This problem asks for the biaxial strain in the (010) plane that brings the strain normal to the plane of Nb4As3P (C2) to 0.73 %, within 0.20 %. Each run is a PBEsol calculation in GPAW. Runs are possible at -1.6, -0.8, +0.8 and +1.6 %, and at no intermediate or other setting.

A first run is made at -1.6 %. It gives 1.63 %. It is known that a crystal that is stretched in a plane usually gets thinner across it. As the value so far is too high, the next setting lies on the side this indicates, and the run at +0.8 % gives -0.75 %. A linear estimate from the last two results places the target at about -0.69 %. The closest setting available, -0.8 %, gives 0.79 %. This is within the tolerance, and the search ends here.

The following table records each of the runs described above, in the order in which they were made.

```
strain (%)	normal strain (%)
-1.6	1.63
0.8	-0.75
-0.8	0.79
```